The task is to find the isotropic strain that brings the volume per atom of ZnS (wurtzite) to 18.88 Å³. A deviation of up to 0.09 Å³ is accepted. We use LDA in the unnamed code. Only the settings 0, +0.6, +1.2, +1.8, +2.4 and +3 % are available for runs.

A first run at 0 % gives 18.59 Å³.

The current result is too low. Because a stretched lattice has more volume per atom, the search turned to +0.6 %, which gave 18.92 Å³.

This matches the target within the tolerance, so the search ends after two runs.